## Crystals that contain antimony: a search by maximum zone-centre phonon frequency without LO shift

The question is which of 11 crystals that contain antimony has a maximum zone-centre phonon frequency without LO shift of 184 cm⁻¹, to within 30 cm⁻¹. To answer it, we calculate the maximum zone-centre phonon frequency without LO shift candidate by candidate, using PET-OMAD-S in UPET 0.3.1. Here is the volume per atom for each candidate, as found in earlier calculations:

| candidate | volume per atom (Å³) |
|---|---|
| SrGaSb (R3) | 29.94 |
| Li3Sb (Fm-3m) | 17.04 |
| B5SbP6 (Cm) | 13.89 |
| Ga4SbAs2P (Cm) | 23.35 |
| TaNbSbAs (Imm2) | 18.92 |
| Al2GaSb2As (I-4m2) | 26.74 |
| In2SbP (R-3m) | 23.82 |
| HfIrSb (half-Heusler) | 20.57 |
| GaInSb2 (R-3m) | 25.22 |
| TaFeSb (half-Heusler) | 17.02 |
| AlB3Sb2N2 (Pmm2) | 13.82 |

Here is a helpful pattern from earlier results: among crystals that contain antimony, the maximum zone-centre phonon frequency without LO shift mostly falls as the volume per atom rises. So we let the volume per atom guide our choice. We begin with GaInSb2, and the result is 121 cm⁻¹. The value is below the target. We move to a smaller volume per atom and pick In2SbP, with 23.82 Å³, which gives 180 cm⁻¹. So this is the crystal we were looking for, and the search stops here after two runs.